For SnO2 (Pa-3), the density should be 6.895 g/cm³, within 0.100 g/cm³. Which share of Sn replaced by Ti gives this? PBEsol calculations in GPAW 26.7.0 are used to find out. The available settings are 0, 25, 50, 75 and 100 %, and no others.

The first run is at 0 %. It gives 7.531 g/cm³. The first value was too high, and it came from an end setting. Only one direction is open. The next run uses 25 % and gives 6.895 g/cm³. This is within the tolerance. The search ends.